Which of 13 crystals of space group I4mm has a band gap of 3.3 eV, within 0.1 eV? To find out, we calculate the band gap with SCAN in VASP 6.6.1 for one candidate after another. The structures used here are not relaxed with the same method. They were relaxed earlier with r2SCAN.

Before the search, we already know the mean atomic mass of each candidate, as listed below.

\begin{tabular}{lr}
\hline
candidate & mean atomic mass (u) \\
\hline
AlGaInN3 & 42.26 \\
Ca3HfGeO7 & 40.28 \\
Ba3HfGeO7 & 64.59 \\
YSc2In2N5 & 47.85 \\
ZrHfMoN3 & 67.95 \\
AlGaInP3 & 50.74 \\
Rb2KAsClF5 & 41.54 \\
K2Na2IClO & 43.22 \\
Sr3HfGeO7 & 52.16 \\
ReW3O12 & 58.11 \\
TaNbO5 & 50.55 \\
InCuAg & 95.41 \\
AlGaInSb3 & 96.13 \\
\hline
\end{tabular}

The choice is guided by what earlier results show for crystals of space group I4mm: where the mean atomic mass is higher, the band gap is mostly smaller. We start with AlGaInSb3. Its band gap is 0.0 eV. Too low. Moving to a lower mean atomic mass, the search takes ReW3O12, at 58.11 u, which returns 0.0 eV. The value lies below the target. The next candidate, Ca3HfGeO7, has a lower mean atomic mass of 40.28 u and yields 3.5 eV. From a linear estimate based on the last two results, the target should lie at a mean atomic mass of roughly 41.30 u. We take Rb2KAsClF5, whose mean atomic mass of 41.54 u is nearest, and get 4.8 eV. This did not go as the rule of thumb suggested: Rb2KAsClF5 is further from the target. The mean atomic mass is only part of the picture, so we continue. Since the result exceeds the target, the next choice is Sr3HfGeO7, whose mean atomic mass of 52.16 u is higher. It yields 3.2 eV. This is the crystal we were looking for, and the search ends here.